The task is to find the biaxial strain in the (001) plane at which the in-plane stress of Mg2In2CdSiO8 (Cm) reaches -3.2 GPa, within 0.3 GPa, using PBE calculations in VASP. Runs are possible at -1.6, -0.8, +0.8 and +1.6 % only, so the answer has to be one of these settings.

The search begins at +1.6 %, with a result of 3.1 GPa. It is known that more stretching needs more tensile stress. With the current value too high, this points to -0.8 %, and the result there is -1.6 GPa. Linear estimation from the last two runs gives about -1.62 %. At -1.6 %, the closest setting available, the result is -3.3 GPa. That result lies close enough to -3.2 GPa, so no further run is needed.